## Finding the thickness of a film with (110) faces that gives GaP (zinc blende) a target band gap

Search for GaP (zinc blende): at what thickness of a film with (110) faces is the band gap equal to 1.814 eV, within 0.040 eV? Each run is a PBE calculation in Quantum ESPRESSO. Before these calculations, all structures had been relaxed with PBEsol. Runs are available only at 3.9, 7.7, 11.6 and 15.4 Å.

Starting at 11.6 Å gives 1.123 eV.

The result is too low. One point does not give a direction. So the next run is at 15.4 Å, giving 1.091 eV.

That step went the wrong way. The next run is at 3.9 Å instead. It gives 1.835 eV.

This meets the target of 1.814 eV. No further runs.